This entry seeks the biaxial strain in the (100) plane at which SiO2 (rutile) has a minimum direct gap of 6.139 eV. A deviation of 0.050 eV is accepted. The runs use LDA in SIESTA 5.4.2. Each run must use one of the settings -2, -1, 0, +1 and +2 %.

Run one is at 0 %. It gives 5.637 eV. The target is higher. With one run only, the way to go is unclear. The next run is at +1 %. It gives 5.420 eV. Drawing a straight line through the last two results gives about -2.3 %. The closest setting available is -2 %. It yields 6.134 eV. This is close enough to the target. No further runs are needed.